### Selecting among crystals that contain nitrogen by density

Which of 11 crystals that contain nitrogen has a density of 4.30 g/cm³, within 0.30 g/cm³? The density is calculated with PET-OMat-S in UPET, one candidate at a time. Known values of the mean atomic mass for all candidates are given below.

| candidate | mean atomic mass (u) |
|---|---|
| Nb4C3N2 (C2/m) | 48.41 |
| Hf2Ti2NbN5 (R3m) | 61.57 |
| Ga3InN4 (Pc) | 47.50 |
| Hf2VN3 (P2_1/m) | 74.99 |
| Ga3PN2 (Imm2) | 44.69 |
| La3Ni2B2N3 (I4/mmm) | 59.78 |
| TaWMoN3 (R3) | 83.79 |
| MgAl2N2 (R-3m) | 21.26 |
| La2Sc2InN5 (C2/m) | 55.26 |
| VWN2 (Pmm2) | 65.70 |
| CdGeSbN (P3m1) | 80.20 |

The choice among crystals that contain nitrogen is guided by earlier results. Within crystals that contain nitrogen, a higher mean atomic mass mostly comes with a higher density.

A first calculation for Nb4C3N2 yields 6.37 g/cm³.

The target lies below this value, so Ga3PN2, at a lower mean atomic mass of 44.69 u, is calculated next: 5.17 g/cm³.

This is too high, so a crystal with a lower mean atomic mass is next: MgAl2N2, at 21.26 u. It gives 3.09 g/cm³.

Expected range for the mean atomic mass: 21.26 u to 44.69 u, from the results so far and the search rule. Target: 4.30 g/cm³. No untried candidate falls inside this range. Nearest computed value: 5.17 g/cm³, for Ga3PN2.